The task is to find which of 11 crystals of space group P3m1 has a minimum direct gap of 3.04 eV, within 0.09 eV. The minimum direct gap is calculated for one candidate at a time, with LDA in GPAW. The crystal structures were relaxed beforehand with PBE.

The mean atomic mass of every candidate is already known. It is listed below.

| candidate | mean atomic mass (u) |
|---|---|
| GaBPN | 31.4 |
| Si4SnC5 | 29.1 |
| Al3SbAs2 | 58.8 |
| MgCd5Se3S3 | 76.6 |
| Cd3HgS4 | 83.3 |
| Cd6Se5S | 91.8 |
| AlGa5N6 | 38.3 |
| ScGaN2 | 35.7 |
| Si5GeC6 | 23.8 |
| MgZn2SeS2 | 49.7 |
| Al2GaIn3N6 | 46.0 |

The candidates are crystals of space group P3m1. For such crystals of space group P3m1, earlier results link a higher mean atomic mass with a smaller minimum direct gap in most cases. The choice relies on this link. The search starts with Cd3HgS4. The result is 0.28 eV. The value falls short. A lower mean atomic mass should help. Si4SnC5 has 29.1 u and gives 2.51 eV. The result is too low. Next comes Si5GeC6, with a lower mean atomic mass of 23.8 u. Its value is 3.04 eV. The match is found. The search ends here, after three runs.